Searching films that contain lithium for a target ionisation energy

Among 13 films that contain lithium, one with an ionisation energy of 6.959 eV (tolerance 0.100 eV) is sought. Each candidate is calculated separately, PBE in Quantum ESPRESSO. Each candidate's band gap is already known from earlier calculations, as listed below.

| candidate | crystal structure | film | band gap (eV) |
|---|---|---|---|
| LiYNCl(11-20) | R3m | 7.0 Å | 1.89 |
| Li2O(110) | antifluorite | 11.5 Å | 3.41 |
| LiBC(11-20) | P6_3/mmc | 8.2 Å | 1.23 |
| LiNbS3(11-20) | R3c | 9.5 Å | 1.20 |
| Li2Te(311) | antifluorite | 11.8 Å | 2.24 |
| LiZnP(110) | half-Heusler | 14.2 Å | 1.14 |
| Li2SO4(001) | P2_1/c | 8.0 Å | 5.70 |
| Li2HIO(001) | Pnma | 9.9 Å | 3.72 |
| LiInTe2(110) | I-42d | 11.5 Å | 1.65 |
| Li2NbSbO6(11-20) | R-3 | 7.8 Å | 2.05 |
| Li4IN(11-20) | R-3m | 3.9 Å | 1.37 |
| Li4AgCl5(100) | I4/mmm | 5.6 Å | 1.38 |
| LiP5(100) | Pna2_1 | 5.2 Å | 0.67 |

The choice of candidates follows a trend seen earlier for films that contain lithium. Those with a larger band gap mostly have a higher ionisation energy.

Run 1, LiZnP(110): 4.123 eV.

Too low, so a crystal with a larger band gap is next: Li2O(110) (band gap 3.41 eV). It gives 4.874 eV.

To bring the value up, Li2SO4(001) is chosen for its larger band gap (5.70 eV). Result: 6.951 eV.

This crystal matches the target within the tolerance, which ends the search after three runs.